Matching a c-axis product of resistivity and mean free path specification within crystals that contain iron

Target: a c-axis product of resistivity and mean free path of 9.2 ×10⁻¹⁶ Ω m², within 0.2 ×10⁻¹⁶ Ω m², among 10 crystals that contain iron. Each candidate is calculated in turn with PBEsol in VASP 6.6.1. From earlier calculations, the volume per atom of each candidate is:

```
candidate,volume per atom (Å³)
MnFeCoNi (P3m1),10.16
FeW (P4/nmm),13.29
FeCu (P4/mmm),11.26
FeNi (P4/mmm),10.75
Fe2CoNi (I-4m2),10.81
FeCo2Pt (P-6m2),12.08
ZrFe2Si2 (I4/mmm),13.43
FeCo2Ni (P-6m2),10.54
FeCo2Ni (P4/mmm),10.57
LaFeGe3 (I4mm),18.28
```

Guided by earlier results for crystals that contain iron, where a larger volume per atom mostly came with a larger c-axis product of resistivity and mean free path, the search picks candidates accordingly. A first calculation for LaFeGe3 returns 13.5 ×10⁻¹⁶ Ω m². That is too high, so a crystal with a smaller volume per atom is next: ZrFe2Si2, with a volume per atom of 13.43 Å³. It gives 9.3 ×10⁻¹⁶ Ω m². That matches the target of 9.2 ×10⁻¹⁶ Ω m², and the search ends after two runs.